# Search over strain along [010] under uniaxial stress for a target density of YScIn2N4 (Fmmm)

The aim was to find the strain along [010] under uniaxial stress at which the density of YScIn2N4 (Fmmm) reached 6.31 g/cm³, within 0.01 g/cm³. Each run was a vdW-DF calculation in SIESTA. The settings open to the runs were limited to -1.5, 0, +1.5 and +3 %.

At 0 %, the first result was 6.35 g/cm³. The last value was too high. The next setting, +3 %, was taken from the side indicated by the fact that stretching a crystal usually lowers its density, and the run gave 6.26 g/cm³. From the last two runs, a linear estimate placed the target near +1.3 %. The closest setting that could be used was +1.5 %, where the value was 6.31 g/cm³. Since this lay within the tolerance, the search was complete.

All runs described above are listed below in the order in which they were carried out.

| strain (%) | density (g/cm³) |
|---|---|
| 0 | 6.35 |
| 3 | 6.26 |
| 1.5 | 6.31 |